### Dependence of the density of MgZnO2 (Cm) on biaxial strain in the (001) plane

For MgZnO2 (Cm), the biaxial strain in the (001) plane is sought that gives a density of 4.293 g/cm³, with a tolerance of 0.005 g/cm³. All runs use rigid-ion Morse in LAMMPS. No setting other than -1.5, -0.75, 0, +0.75 and +1.5 % can be used in the runs.

An initial run at +0.75 % returns 4.240 g/cm³. The current result is too low. It is known that stretching a crystal usually lowers its density, so the search moves to -0.75 %, where the value is 4.293 g/cm³. With this result inside the tolerance, the search is concluded.